Finding the biaxial strain in the (001) plane that gives Cd2TeS (P-4m2) a chosen phonon-limited hole mobility at 300 K

Our question: at what biaxial strain in the (001) plane does the phonon-limited hole mobility at 300 K of Cd2TeS (P-4m2) reach 102.67 cm²/(V s), within 2.00 cm²/(V s)? We answer it with PBEsol calculations in Quantum ESPRESSO. For the mobility, the bands were fitted to HSE06 in VASP, and the electron–phonon couplings come from a GGA in Quantum ESPRESSO. Runs are possible at -0.75, 0, +0.75 and +1.5 %, and at no other setting.

We begin with a run at 0 %. It returns 114.04 cm²/(V s).
The result lies above the target. One run gives no direction, so we test -0.75 %. That gives 123.84 cm²/(V s).
A linear estimate from the last two runs puts the target near +0.87 %. We take the closest setting we have, +0.75 %. The result is 101.66 cm²/(V s).
This is within the tolerance, and the search ends. In total we made three runs.